**Finding the pressure that gives CaSn2PbO6 (Pmm2) a chosen density**

In this example we want to find the pressure at which the density of CaSn2PbO6 (Pmm2) comes to 7.586 g/cm³, within 0.050 g/cm³. We answer this with calculations using PBEsol in GPAW. Only 0, 3, 6 and 12 GPa are available as settings for the runs, and any answer must be chosen from among them.

A first run at 12 GPa gives us 7.725 g/cm³. Since the result so far is too high and since pressure raises the density, the sensible next step is 3 GPa. Running it gives 7.336 g/cm³. A linear estimate from the last two runs points to roughly 8.8 GPa. The nearest setting we can use is 6 GPa, which gives 7.474 g/cm³. Since 6 GPa and 12 GPa are neighbours and the target 7.586 g/cm³ lies between their results, there is nothing left to try, and neither result is close enough. The best we can offer is 6 GPa, with 7.474 g/cm³. A straight line through the two results reaches the target at roughly 8.7 GPa.